**Band gap of K2NaGaAs2 (Ibam) as a function of biaxial strain in the (001) plane**

The aim is to establish the biaxial strain in the (001) plane for which the band gap of K2NaGaAs2 (Ibam) lies within 0.009 eV of 0.925 eV. To this end, runs at several settings were made with PBEsol in VASP. Only the settings -3, -2, -1 and 0 % are accessible to calculation.

The first run, at 0 %, gives 0.899 eV. A value that is too low at the extreme setting used first confines the search to one side. Accordingly, the next run is made at -2 % and gives 0.986 eV. On a linear estimate from the preceding two runs, the target should be met near -0.6 %. The next run is at -1 %, the nearest setting available, and gives 0.944 eV. The search ends without a setting that satisfies the tolerance. The closest result, 0.944 eV, belongs to -1 %. The target of 0.925 eV lies between the results for -1 % and 0 %, and a straight line between them meets it at about -0.6 %.

The following table gives all runs in the order in which they were made.

```
strain (%)  band gap (eV)
0                   0.899
-2                  0.986
-1                  0.944
```